The search covers 9 films with (10-10) faces. Target: an ionisation energy of 4.47 eV, within 0.10 eV. Each run is one r2SCAN calculation in VASP for one candidate. The atomic positions and cells were first relaxed with PBEsol. Earlier calculations give the band gap of each candidate:

\begin{tabular}{lrrr}
\hline
candidate & crystal structure & film & band gap (eV) \\
\hline
SiC(10-10) & P6\_3mc & 5.3 Å, H-capped & 3.57 \\
BaCl2(10-10) & – & 14 Å, Cl at the surface & 5.24 \\
SiGe(10-10) & wurtzite & 16.9 Å, H-capped & 0.86 \\
K2Sn2SbAs(10-10) & – & 7 Å, Sb at the surface & 0.45 \\
Li3P(10-10) & P6\_3/mmc & 14.6 Å & 0.56 \\
Sc2InN3(10-10) & P-3m1 & 8.4 Å & 0.37 \\
Mg2Zn3SnO6(10-10) & – & 10 Å, Sn at the surface & 1.33 \\
MgS(10-10) & P6\_3mc & 10.4 Å & 3.06 \\
CdTe(10-10) & wurtzite & 15.9 Å & 1.61 \\
\hline
\end{tabular}

Earlier results for films with (10-10) faces give a useful rule. A larger band gap mostly comes with a higher ionisation energy. So the band gap guides the choice.

We calculate Sc2InN3(10-10) first. It gives 3.70 eV.

Below the target. Next candidate: Mg2Zn3SnO6(10-10), with a larger band gap of 1.33 eV. Result: 5.54 eV.

A straight line through the last two results reaches the target at a band gap near 0.77 eV. The closest candidate still left is SiGe(10-10) (0.86 eV), which gives 4.44 eV.

This is the crystal we wanted. It took three runs.